Finding a target formation energy among crystals that contain titanium

Among 14 crystals that contain titanium, we look for a formation energy of −2.7793 eV/atom, to within 0.1000 eV/atom, running r2SCAN in GPAW for one candidate after another.

The table below lists the mean atomic mass of each candidate, which is already known.

```
candidate    structure  mean atomic mass (u)
ZrTi2VSi4         Pmmm                    44
BaSrTi2O6       P4/mmm                    42
TiNbN2        I4_1/amd                    42
TiW                 R3                   116
TiNbC2            Imma                    41
Ti4VCN4           Immm                    31
ZrTiC2            Pmmn                    41
CsKTiAg2Te4       Pma2                   105
TiNb2Mo3N6        P3m1                    50
Ti2SiGeO8         C2/m                    27
HfTi3O8           C222                    38
TiTa2NbC4         P2/m                    69
ZrTiO4        P2_12_12                    34
TiMo7             P2/m                    90
```

Among crystals that contain titanium, earlier results show that a higher mean atomic mass mostly goes with a higher formation energy, and the choice follows this.

1. For Ti4VCN4, the first candidate, the formation energy is −1.6137 eV/atom.
2. That is too high, so a crystal with a lower mean atomic mass is next: Ti2SiGeO8, whose mean atomic mass is 27 u. It gives −2.7642 eV/atom.

The search ends here, after two runs: this crystal meets the target, −2.7793 eV/atom.